### Crystals of space group P4_2/nmc with a specified volume per atom

The task is to find, among 12 crystals of space group P4_2/nmc, one with a volume per atom within 0.7 Å³ of 21.5 Å³. Each candidate requires a separate PBE calculation in VASP 6.6.1. Known mean atomic mass of the candidates:

| candidate | mean atomic mass (u) |
|---|---|
| TlH2 | 68.80 |
| PtGe3 | 103.24 |
| GaGe2 | 71.66 |
| NaP2 | 28.31 |
| RbGe2 | 76.91 |
| SnO2 | 50.24 |
| TaH4 | 37.00 |
| GeSe2 | 76.86 |
| MgB2 | 15.31 |
| SiSb2 | 90.54 |
| HfB2 | 66.70 |
| GaTl2 | 159.49 |

For crystals of space group P4_2/nmc, earlier results indicate that the volume per atom is mostly larger where the mean atomic mass is higher. The search uses this as a guide.

SnO2 is calculated first. Its volume per atom is 11.9 Å³.

Too low. Next: SiSb2, with a higher mean atomic mass (90.54 u). Result: 28.0 Å³.

A linear estimate gives about 74.27 u for the mean atomic mass required. Among the candidates not yet calculated, GeSe2 is closest at 76.86 u. Its result is 28.8 Å³.

For GeSe2 the value departs from the target against the expected trend. Factors other than the mean atomic mass evidently contribute, and the search proceeds. Since the value lies above the target, TlH2 is chosen for its lower mean atomic mass of 68.80 u. It yields 14.9 Å³.

Since the value lies below the target, GaGe2 is chosen for its higher mean atomic mass of 71.66 u. It yields 21.5 Å³.

This crystal is the one sought, and the search ends after five runs.